Using PBEsol in Quantum ESPRESSO, we look for the pressure at which the lattice parameter c of K5AuI2O2 (Pbam) equals 5.3888 Å to within 0.0100 Å. Keep in mind that calculations are available only at 0, 1, 2 and 4 GPa, so the answer has to be one of these settings.

At 0 GPa, the first calculation yields 5.4551 Å. So far the result is too high. Recall that pressure usually shortens the lattice parameters. Following that, we try 1 GPa next and obtain 5.3848 Å. The target is met within the tolerance, and the search is complete.